A shear modulus of 29 GPa, to within 2 GPa, is wanted from among 12 crystals of 5 elements. The shear modulus is worked out in MACE 0.3.16 with MACE-MPA-0, one crystal at a time.

Each candidate has a known volume per atom from earlier calculations. They are as follows.

| candidate | structure | volume per atom (Å³) |
|---|---|---|
| Mg4Zn3HgTe6Se2 | Cm | 31.29 |
| AlIn2BSbAs3 | Cm | 25.36 |
| Si2Ge3SnPbC | Pmm2 | 22.19 |
| Mg5ZnHg2Se4S4 | Imm2 | 25.75 |
| ScNbAlGaSb2 | Cm | 20.01 |
| LuScSiGeO7 | P1 | 12.74 |
| AlIn3SbAsP2 | Cm | 27.83 |
| CoNiPdRuSi8 | Cm | 14.40 |
| Ti2MnAl2FeNi2 | P-4m2 | 12.41 |
| ZrHfTeSO2 | P2_1 | 16.77 |
| YInSiGeO7 | P1 | 13.41 |
| CoPdPt2Si2Ge2 | I4mm | 14.51 |

In earlier results for crystals of 5 elements, the shear modulus was mostly lower where the volume per atom was larger. This rule, limited to crystals of 5 elements, informs the selection. The first candidate is Mg5ZnHg2Se4S4, with a shear modulus of 17 GPa. Below the target, so the search moves to a smaller volume per atom. Si2Ge3SnPbC, with 22.19 Å³, gives 10 GPa. Against the rule of thumb, Si2Ge3SnPbC ends up further from the target. Clearly volume per atom is not the only factor. The search goes on. Since the value is too low, ZrHfTeSO2 is chosen for its smaller volume per atom of 16.77 Å³. Its result is 29 GPa. The crystal matches the target of 29 GPa, so no further crystals need checking.